**Adjustment of the strain normal to the plane of ScInN2 (R-3m) by variation of biaxial strain in the (10-10) plane**

For ScInN2 (R-3m), the biaxial strain in the (10-10) plane was sought at which the strain normal to the plane equals 1.494 % to within 0.100 %, using Quantum ESPRESSO 7.5 with PBEsol. Only the settings -2.4, -1.2, +1.2 and +2.4 % can be used for the runs.

An initial calculation at +1.2 % resulted in -0.695 %.

As the result is too low and a crystal that is stretched in a plane usually gets thinner across it, the search was moved accordingly. With -2.4 %, 1.463 % was obtained. The required value of 1.494 % is reproduced within the tolerance. No further settings were tried.